Locating a prescribed mean nearest-neighbour distance within crystals of three elements

This search runs through 12 crystals of three elements one at a time, calculating the mean nearest-neighbour distance with LDA in GPAW, until one gives 1.9026 Å within 0.0400 Å. Candidates, with their mean atomic mass as already known:

| candidate | structure | mean atomic mass (u) |
|---|---|---|
| ZrTiO4 | I-4m2 | 33.85 |
| GaAuTe2 | P3m1 | 130.47 |
| TiNiSb | half-Heusler | 76.11 |
| GePbTe2 | R3m | 133.76 |
| RbNbO3 | cubic perovskite | 45.27 |
| Al2NiPt | Heusler | 76.93 |
| TlBiSe2 | R-3m | 142.83 |
| LiZnAl | P4mm | 33.10 |
| NbAlO4 | Cmmm | 30.65 |
| LuAgO2 | R-3m | 78.71 |
| HfInCu2 | Heusler | 105.10 |
| AlInTe3 | P6_3/mmc | 104.92 |

Previous results on crystals of three elements indicate that the mean nearest-neighbour distance is mostly larger when the mean atomic mass is higher. This trend directs the search.

First, TlBiSe2 is calculated. Result: 2.9779 Å.

Above target, so the next candidate is NbAlO4, with a lower mean atomic mass of 30.65 u. It gives 1.9236 Å.

With this result inside the tolerance, the crystal is identified and the search is complete after two runs.